We seek, among 12 crystals with the rock-salt structure that contain nitrogen, a crystal whose lattice parameter a is 4.6203 Å to within 0.0300 Å. Each candidate is calculated in turn using SevenNet-0 in SevenNet 0.13.0. The table lists the known mean atomic mass of every candidate.

```
candidate  mean atomic mass (u)
VN                           32
MnN                          34
GaN                          42
TaN                          97
WN                           99
TmN                          91
GdN                          86
CrN                          33
ZrN                          53
LaN                          76
NbN                          53
LuN                          94
```

The choice is guided by a trend seen in earlier results for crystals with the rock-salt structure that contain nitrogen: a higher mean atomic mass mostly comes with a larger lattice parameter a. For VN, the first candidate, the calculation gives 4.1261 Å. This is too low, so a crystal with a higher mean atomic mass is tried next: LaN, whose mean atomic mass is 76 u. It gives 5.3064 Å. The result exceeds the target. We therefore choose CrN, whose mean atomic mass is lower (33 u), and obtain 4.1571 Å. The result is below target, so a higher mean atomic mass is called for. ZrN has 53 u and comes out at 4.6158 Å. The result meets the target of 4.6203 Å, so this is the crystal that was looked for.